### Finding a match in mean nearest-neighbour distance among crystals that contain gallium

Among 16 crystals that contain gallium, I looked for one with a mean nearest-neighbour distance of 2.5770 Å, give or take 0.0400 Å. Each candidate was calculated separately with PBEsol in VASP.

Known mean atomic mass for all candidates:

| candidate | structure | mean atomic mass (u) |
|---|---|---|
| Ga12Mo | Im-3 | 71.74 |
| ScGaN2 | C2/m | 35.67 |
| YGaCu2O4 | Imm2 | 43.71 |
| AlGaBi2 | P3m1 | 128.67 |
| AlGaIn2As4 | P3m1 | 78.25 |
| Ga2In4Sb5N | P3m1 | 101.79 |
| Hf2Ga3Au3 | Amm2 | 144.63 |
| SrGaCu2 | R-3m | 71.11 |
| Ga2Au | antifluorite | 112.14 |
| Zr10AlGaSi6 | P-31m | 65.41 |
| Al3Ga4Sb3N4 | Cm | 55.80 |
| Hf4AlGaPt2 | Pmmm | 150.10 |
| GaAlAs2 | Pmn2_1 | 61.64 |
| LuGaO3 | Cm | 58.54 |
| Y2Sc4GaN7 | I4mm | 37.53 |
| Hf5GaSn3 | P6_3/mcm | 146.48 |

For crystals that contain gallium, earlier results suggest that those with a higher mean atomic mass mostly have a larger mean nearest-neighbour distance too. That helps narrow down which candidate to try.

I started with Hf5GaSn3, which gives 2.8156 Å.

Since the result is above the target, I picked a crystal with a lower mean atomic mass, Ga2Au with 112.14 u, and got 2.6348 Å.

Drawing a straight line through the previous two points, the target should be near a mean atomic mass of 101.16 u. The nearest remaining candidate is Ga2In4Sb5N, at 101.79 u, which gives 2.5666 Å.

This crystal fits 2.5770 Å, which means the search is over after three runs.